This search aims to find which of 8 crystals that contain selenium reaches an effective electron mass of 0.097 mₑ, to within 0.020 mₑ. The calculations use LDA in SIESTA, one crystal after another. The table below gathers the minimum direct gap of each candidate, taken from earlier calculations.

```
candidate   structure  minimum direct gap (eV)
Mg5SeS4           R3m                    2.676
Cd4Pb2SeS5       P3m1                    1.240
ZnCd3Se4           Cm                    0.652
Mg4TeSe2S          Cm                    2.020
Mo2SeS3         P-3m1                    1.638
Cd5Te4Se          I-4                    0.634
MgZnSe2          R-3m                    0.738
Na2Li2SeS         R3m                    2.752
```

In earlier calculations on crystals that contain selenium, a larger minimum direct gap has mostly been accompanied by a larger effective electron mass, which gives the search a sensible direction. The first candidate is Mo2SeS3, and its effective electron mass comes out at 0.633 mₑ. The value lies above the target. A smaller minimum direct gap is needed, and ZnCd3Se4, with 0.652 eV, gives 0.060 mₑ. On a linear estimate from the last two results, the target lies at a minimum direct gap near 0.716 eV. MgZnSe2, with 0.738 eV, is the closest of the remaining crystals and gives 0.204 mₑ. After three runs, the search ends without a match. Judging by the results gathered so far and the rule that steered the search, the crystal we are looking for should have its minimum direct gap somewhere between 0.652 eV and 0.738 eV, yet none of the candidates still untried falls in that window. The nearest result came from ZnCd3Se4, at 0.060 mₑ.